Calculations with PBE in SIESTA are used to find the pressure at which CuPt (R-3m) has a lattice parameter c of 12.7104 Å, to within 0.0200 Å. Calculations are available for 0, 5, 10, 15 and 20 GPa only.

The first calculation, at 0 GPa, results in 12.9507 Å. So far the value is too high. 10 GPa is tried next, since pressure usually shortens the lattice parameters. It gives 12.7223 Å. This is within the tolerance, and the search is ended.